Target volume per atom of HfNiSiGe (Pm) and the corresponding biaxial strain in the (001) plane

For HfNiSiGe (Pm), the biaxial strain in the (001) plane that brings the volume per atom to 16.107 Å³ within 0.040 Å³ was sought through calculations with PET-OMat-S in UPET. Calculations can be performed only at the following settings: -2.4, -1.2, 0, +1.2 and +2.4 %.

Initially, a value of 15.740 Å³ was obtained at 0 %.

The result up to this point was too low. This, together with the fact that stretching a crystal usually gives it more volume, led to +1.2 % being calculated next, and 15.930 Å³ was obtained.

A linear estimate from the last two runs places the target near +2.3 %. The run was made at +2.4 %, the closest setting available, and gave 16.102 Å³.

As this falls within the tolerance, no further settings were examined.